Calculations with SevenNet-0 in SevenNet 0.13.0 were made to find at which biaxial strain in the (0001) plane the density of Si3Sn (R3m) would come to 3.401 g/cm³, with a tolerance of 0.010 g/cm³. No settings other than 0, +1.5, +3 and +4.5 % could be used for the runs.

The value obtained in the first run, at 0 %, was 3.593 g/cm³. The value obtained so far was too high. Since stretching a crystal usually lowers its density, the next run used +1.5 %, which gave 3.528 g/cm³.

The last two runs, joined by a straight line, pointed to about +4.4 %. The next run was therefore made at +4.5 %, the nearest setting available, and gave 3.398 g/cm³. With this value inside the tolerance, the search was complete after three runs.